The task is to find which of 11 crystals of space group R-3m that contain fluorine has a shear modulus of 20.2 GPa, within 1.0 GPa. We shall calculate the shear modulus with PBEsol in VASP, taking one candidate after another.

Earlier calculations provide the following values of the formation energy for the candidates.

| candidate | formation energy (eV/atom) |
|---|---|
| Cs2Cd2Br3F3 | -1.816 |
| KClF2 | -1.709 |
| BaSrMn2F12 | -3.020 |
| BaCaF4 | -3.862 |
| BaPbF6 | -2.708 |
| CaPbF4 | -3.143 |
| BaSrF4 | -3.934 |
| LiAg3H4F8 | -1.536 |
| KLuF4 | -3.758 |
| NaAgF2 | -1.790 |
| NaScF4 | -3.546 |

Earlier results for crystals of space group R-3m that contain fluorine show that those with a higher formation energy mostly have a lower shear modulus. We use this to guide our choice.

We start with KClF2, whose shear modulus comes out as 7.0 GPa. The result is below the target, so the next candidate should have a lower formation energy. We choose BaSrMn2F12, with -3.020 eV/atom, and get 25.7 GPa. Fitting a straight line to the last two results, we expect the target near a formation energy of -2.634 eV/atom. We try BaPbF6, the nearest remaining candidate at -2.708 eV/atom, and get 19.8 GPa. The result is near enough to 20.2 GPa, and this crystal is the one we wanted.